Which share of Ga replaced by Al brings the band gap of GaSb (zinc blende) to 0.31 eV, give or take 0.06 eV? The answer comes from PBE+D3(BJ) calculations in VASP. No values are stored for settings other than 0, 25, 50, 75 and 100 %.

Starting at 75 % gives a value of 0.47 eV. At this point the value is too high. To find out which way to go, a run at 100 % is added, and it gives 1.21 eV. The wrong way, then. A run on the opposite side, at 25 %, gives 0.31 eV. Since this lies within the tolerance of the target, no further runs are needed.